Screening crystals that contain chromium for a target mean nearest-neighbour distance

Among 15 crystals that contain chromium, one with a mean nearest-neighbour distance of 2.57 Å (tolerance 0.02 Å) is sought. Candidates are calculated one after the other with PBEsol in CP2K 2026.2.

For all candidates, the mean atomic mass is known in advance. The values are as follows.

| candidate | structure | mean atomic mass (u) |
|---|---|---|
| CrCdTe2 | R3m | 104.90 |
| NbCr2 | cubic Laves | 65.63 |
| LiCrS2 | C2/m | 30.76 |
| MgCr4O8 | R-3m | 27.71 |
| MgCrO4 | I4_1/amd | 23.38 |
| CrCo2NiB4 | Pm | 33.97 |
| Cr3Ag2TeSe4S2 | P3 | 73.28 |
| Cr3Ag3Te3Se2S | Cm | 87.70 |
| Ta2CrRuN2 | P4mm | 90.50 |
| VCr5Si2 | P-4m2 | 45.89 |
| NbCr2WN2 | P4mm | 68.13 |
| V5CrSi2 | P-4m2 | 45.36 |
| CrAgS2 | P-3m1 | 56.00 |
| TiCrCN | Cm | 31.47 |
| Cr2AlC | P6_3/mmc | 35.75 |

For crystals that contain chromium, previous results indicate that the mean nearest-neighbour distance is mostly larger where the mean atomic mass is higher. This trend is used to choose candidates.

Starting with MgCr4O8, we obtain a mean nearest-neighbour distance of 1.95 Å. This is too low, so a crystal with a higher mean atomic mass is next: Cr3Ag3Te3Se2S, whose mean atomic mass is 87.70 u. It gives 2.56 Å. Since this is within the tolerance of the target, no further crystals need to be examined.